## Search for the biaxial strain in the (0001) plane that yields a specified density in Si3Ge2Sn (P3m1)

The question addressed here is which biaxial strain in the (0001) plane yields a density of 4.231 g/cm³ for Si3Ge2Sn (P3m1), within 0.010 g/cm³. It is answered by LDA calculations in CP2K. Runs can be carried out at 0, +1.2, +2.4 and +3.6 % and at no other settings.

The initial run is performed at +3.6 % and gives 4.078 g/cm³. Because stretching a crystal usually lowers its density, and the current value is too low, the search was moved to +1.2 %. There, 4.233 g/cm³ was obtained. This is within the tolerance of the target, 4.231 g/cm³, and the search was ended after two runs. The setting that would give exactly 4.231 g/cm³ is estimated by interpolation to be about +1.23 %.